## Finding the biaxial strain in the (100) plane at which RhRu2 (Cmcm) reaches a target volume per atom

We want the biaxial strain in the (100) plane at which RhRu2 (Cmcm) has a volume per atom of 13.158 Å³. A tolerance of 0.030 Å³ is allowed. The runs use r2SCAN in VASP. The setting is limited to a fixed set. It can take -3, -2, -1 and 0 %, and nothing in between.

Starting at 0 % gives 13.597 Å³. The value so far is too high. Since stretching a crystal usually gives it more volume, the next setting is −1 %. It gives 13.420 Å³. Right direction, too short a step. Next run: −2 %. Result: 13.254 Å³. The linear estimate from the last two runs is about −2.6 %. We take −3 %, the closest available setting. The result is 13.104 Å³. We stop here with no setting found. The results for −3 % and −2 % lie on either side of 13.158 Å³, and no setting lies between them. Both miss the tolerance. The closest result is 13.104 Å³, from −3 %. The target would be reached at about −2.6 % on a straight line.